Searching crystals that contain lithium for a given band gap

Among 10 crystals that contain lithium, the search looks for one with a band gap of 3.957 eV (within 0.100 eV). Each candidate is calculated separately with RPBE in ABINIT. Structural relaxation was done beforehand with PBEsol, and the values here were calculated on those structures. Below, the candidates are listed with their mean atomic mass, which did not need to be calculated for the search.

\begin{tabular}{lr}
\hline
candidate & mean atomic mass (u) \\
\hline
LiTaO3 (R3c) & 47.18 \\
Li2YBiS4 (C2/m) & 55.00 \\
Li2TaNbO6 (R3) & 38.37 \\
Li2HfTa (Pmm2) & 93.33 \\
Li2ScTa (Pmm2) & 59.95 \\
Li2LuBiS4 (C2/m) & 65.76 \\
LiNbO3 (R3c) & 29.57 \\
Li3TaTe2Se2 (F-43m) & 76.86 \\
Li3TaTe2Se2 (Cmm2) & 76.86 \\
Li2TiTa (Pmm2) & 60.67 \\
\hline
\end{tabular}

Within crystals that contain lithium, previous results show an opposite trend between the two properties: as the mean atomic mass increases, the band gap mostly decreases. The next candidate is chosen with this in mind. Li2HfTa is calculated first, with a result of 0.000 eV. Too low, so the next choice is LiTaO3, whose mean atomic mass is lower (47.18 u). The result is 3.911 eV. It matches the target of 3.957 eV, so the search ends here.